For WO3 (P6/mmm), the share of W replaced by Mo is varied until the calculated lattice parameter c equals 3.8514 Å within 0.0007 Å. All runs use SevenNet-l3i5 in SevenNet. Only the following settings can be evaluated: 0, 33.3, 66.7 and 100 %.

The first run, at 0 %, gives 3.8605 Å. The first run used the setting at one end of the available range, and its result was too high. Only settings on one side therefore remain, and the next run uses 66.7 %. It gives 3.8513 Å. The result agrees with the target of 3.8514 Å within the tolerance, so no further runs are needed.